**In search of the right biaxial strain in the (110) plane: the in-plane stress of SiC (zinc blende)**

My question here is simple: what biaxial strain in the (110) plane brings the in-plane stress of SiC (zinc blende) to 14.21 GPa, give or take 2.00 GPa? To find out, I ran PBEsol calculations in VASP. I could only run the calculations at -3, -1.5, +1.5 and +3 %, so the answer has to come from those settings.

At +1.5 %, the result is 8.02 GPa. So far the value was too low. It is well established that more stretching needs more tensile stress, so the next setting to try was +3 %, and it gave 15.23 GPa. This falls within the tolerance, and I stopped there.